## Screening crystals with the rock-salt structure that contain selenium by volume per atom

Among 10 crystals with the rock-salt structure that contain selenium, one with a volume per atom of 20.9 Å³ is sought, within 0.4 Å³. The candidates are calculated one by one with LDA in VASP 6.6.1. The mean atomic mass is already known for each candidate. It is listed below.

| candidate | mean atomic mass (u) |
|---|---|
| YSe | 84 |
| CaSe | 60 |
| BiSe | 144 |
| MnSe | 67 |
| CdSe | 96 |
| LaSe | 109 |
| ZnSe | 72 |
| MgSe | 52 |
| GeSe | 76 |
| LuSe | 127 |

Earlier results for crystals with the rock-salt structure that contain selenium show a trend. Those with a higher mean atomic mass mostly have a larger volume per atom. This trend guides the choice of candidates. For MnSe, the first candidate, the volume per atom is 16.5 Å³. The value is too low. The next crystal, LaSe, has a higher mean atomic mass of 109 u. The result is 26.7 Å³. A straight line through the last two results puts the target at a mean atomic mass of about 85 u. Of the crystals left, YSe comes nearest, with 84 u. It gives 22.5 Å³. This is too high. So a crystal with a lower mean atomic mass is next: ZnSe, with 72 u. It gives 17.8 Å³. The last two results, joined by a straight line, suggest a mean atomic mass of about 80 u. GeSe is nearest among those left, at 76 u. It gives 21.0 Å³. This matches the target of 20.9 Å³ within the tolerance. The search ends with this crystal.